Finding the pressure that gives Co4AsC2Cl (P-6m2) a chosen lattice parameter a

For Co4AsC2Cl (P-6m2), the task is to find the pressure at which the lattice parameter a equals 2.9565 Å to within 0.0020 Å. The runs below are PBEsol calculations done in SIESTA. Keep in mind that the settings are fixed in advance. Only 0, 2, 4 and 8 GPa can be used.

The first run, at 0 GPa, gives 2.9962 Å. To correct a value that is too high, we use the fact that pressure usually shortens the lattice parameters. This leads to 4 GPa, and the run gives 2.9767 Å. Following a straight line through the last two points, the target should lie near 8.1 GPa. So the next run is at 8 GPa, the closest setting, and gives 2.9574 Å. Since this is close enough to 2.9565 Å, the search is complete.